Finding the biaxial strain in the (001) plane that gives Cs2IBr (Heusler) a target mean nearest-neighbour distance

We want the mean nearest-neighbour distance of Cs2IBr (Heusler) to come to 3.806 Å, give or take 0.003 Å, and we look for the biaxial strain in the (001) plane that does this. Each run is a PBEsol calculation in VASP 6.6.1. Keep in mind that runs are possible only at -1.6, -0.8, 0, +0.8 and +1.6 %.

The starting run at −1.6 % comes out at 3.778 Å. The value so far is too low. Since stretching a crystal usually moves its atoms apart, the next run uses 0 %, which gives 3.806 Å. This is close enough to 3.806 Å, so the search is complete after two runs.